## Target transverse speed of sound: a search among crystals that contain phosphorus

This workflow searches 10 crystals that contain phosphorus for a transverse speed of sound of 5.01 km/s, accepting results within 0.09 km/s. Each candidate is calculated in turn with r2SCAN in VASP. The volume per atom of each candidate is known from earlier calculations and is listed below.

| candidate | volume per atom (Å³) |
|---|---|
| Ca4P2O (I4/mmm) | 21.76 |
| SrGa2P2 (P6_3/mmc) | 22.39 |
| AlGaPN (Pmm2) | 15.12 |
| In4AsP3 (P-43m) | 26.39 |
| In2AsP (P-4m2) | 27.08 |
| In4Sb3P (P-43m) | 32.65 |
| Al2GaP3 (I-4m2) | 20.41 |
| RuP2 (Pnnm) | 14.55 |
| AlInSbP (P3m1) | 27.50 |
| ScCdPS (R3m) | 25.69 |

The choice of candidate is guided by earlier results for crystals that contain phosphorus: in these, the volume per atom and transverse speed of sound mostly move in opposite directions, so a larger volume per atom points to a lower transverse speed of sound.

1. We begin with ScCdPS, which gives 1.99 km/s.
2. The last result is short of the target, so the search moves to RuP2, which has a smaller volume per atom (14.55 Å³). It returns 4.97 km/s.

This is the crystal the search was looking for, so it ends here.